Searching crystals of space group P1 that contain boron for a target volume per atom

Among 10 crystals of space group P1 that contain boron, we look for one with a volume per atom of 14.7 Å³ within 0.5 Å³. PBE calculations in VASP 6.6.1 handle one candidate after the other.

The following table gives the known mean atomic mass for all candidates.

```
candidate       mean atomic mass (u)
Al3BP2                          25.6
GaInBN3                         39.6
Al2Ga2TlB5Sb10                  83.5
Ga6In3BP10                      54.2
Ga4TlB5N10                      33.9
ZrB2                            37.6
B5O                             11.7
Al4B3P                          21.4
Al3GaIn3B3N10                   33.4
Si2B3                           17.7
```

In earlier results, crystals of space group P1 that contain boron whose mean atomic mass is higher mostly show a volume per atom that is larger. The choice of candidates relies on this.

1. For B5O, the first candidate, the calculation yields 9.0 Å³.
2. Too low, so we choose ZrB2, whose mean atomic mass is higher at 37.6 u. Its result is 10.3 Å³.
3. That is too low, so the next candidate has a higher mean atomic mass: Ga6In3BP10, at 54.2 u. It gives 21.3 Å³.
4. A straight line through the last two results puts the target at a mean atomic mass of about 44.2 u. Among the remaining candidates, GaInBN3 comes nearest (39.6 u), and it gives 11.6 Å³.

The search ends without a match. The results so far and the rule that guides the search indicate that the wanted crystal should have a mean atomic mass between 39.6 u and 54.2 u, but no untried candidate falls in that range. The closest result is that of GaInBN3, at 11.6 Å³.